Finding the biaxial strain in the (100) plane that gives In2Ni6BiSb (Pmm2) a wanted volume per atom

At what biaxial strain in the (100) plane does In2Ni6BiSb (Pmm2) have a volume per atom of 15.74 Å³, to within 0.02 Å³? I find out with calculations in VASP, using PBEsol. For this question I am restricted to runs at -1, -0.5, 0, +0.5 and +1 %.

Beginning with 0 %, I get 15.59 Å³.

The value so far is too low. Since stretching a crystal usually gives it more volume, I move to +1 %, which gives 15.74 Å³.

The result falls inside the tolerance, and I stop the search at this point.